Here we search 8 crystals of space group P3m1 that contain tellurium for a minimum direct gap of 0.383 eV, allowing 0.010 eV. The calculations use WC in FLEUR and treat one candidate at a time. The crystal structures were not relaxed with the same method. That step had already been done with rev-vdW-DF2. For every candidate the mean atomic mass is known in advance, as listed below.

| candidate | mean atomic mass (u) |
|---|---|
| Ge2BiSbTe5 | 123.78 |
| ScGe2SbTe5 | 105.55 |
| GeBiSb3Te7 | 128.34 |
| WMo3Te6Se2 | 116.27 |
| WMoTe2S2 | 99.85 |
| YGeSb3Te7 | 118.33 |
| ScGeSb3Te7 | 114.67 |
| Mo2TeSe2S | 84.92 |

Among crystals of space group P3m1 that contain tellurium, a higher mean atomic mass has mostly gone together with a smaller minimum direct gap in earlier results. This helps us decide which candidate to try next.

The calculation for WMo3Te6Se2 comes first and gives 0.738 eV. Since the value is too high, the next candidate should have a higher mean atomic mass. We take GeBiSb3Te7, with 128.34 u, which gives 0.154 eV. From a linear estimate based on the last two runs, the target should lie at a mean atomic mass near 123.61 u. The closest candidate left is Ge2BiSbTe5, with 123.78 u. Its result is 0.388 eV. That matches the target of 0.383 eV, so this is the crystal we wanted, and the search is complete after three runs.